Screening crystals of space group Immm for a chosen formation energy

We are looking for a formation energy of -0.72 eV/atom, within 0.07 eV/atom, among 10 crystals of space group Immm. The formation energy is calculated for one crystal at a time, with LDA in SIESTA 5.4.2.

The table below lists the mean nearest-neighbour distance of each candidate, known from earlier calculations.

```
candidate  mean nearest-neighbour distance (Å)
VSn3O8                                    1.97
In2Pd                                     2.83
VPd2                                      2.64
VPt2                                      2.66
Co2IrSi6                                  2.31
NbPd2                                     2.76
YSc2N3                                    2.24
TaPd2                                     2.74
Hf2AlSi2                                  2.52
RhP4                                      2.35
```

Earlier results for crystals of space group Immm show that those with a larger mean nearest-neighbour distance mostly have a higher formation energy. We use this to guide the choice.

1. As a first try we take TaPd2. The calculated formation energy is -0.51 eV/atom.
2. Since the result exceeds the target, the next candidate has a smaller mean nearest-neighbour distance. This is VPt2 (2.66 Å), which gives -0.59 eV/atom.
3. A linear estimate from the last two results suggests a mean nearest-neighbour distance of roughly 2.53 Å. We take Hf2AlSi2, whose mean nearest-neighbour distance of 2.52 Å is nearest, and get -0.72 eV/atom.

That matches the target of -0.72 eV/atom, so the search ends with this crystal.